The task is to find the biaxial strain in the (001) plane at which LaSe (rock salt) has a Fermi velocity of 6.681 ×10⁵ m/s, within 0.010 ×10⁵ m/s. The calculations are carried out with PBEsol in FLEUR. Calculations are possible at 0, +0.5, +1 and +1.5 %, but not at any setting in between.

At +0.5 %, the first calculation gives 6.763 ×10⁵ m/s. This is too high. With only one run it is not clear which way to go, so a second run is made at 0 %. It gives 6.839 ×10⁵ m/s.

From a straight line through the two most recent points, the target lies near +1.04 %. At +1 %, the nearest available setting, the result is 6.685 ×10⁵ m/s. That is within the tolerance, so the search finishes after three runs.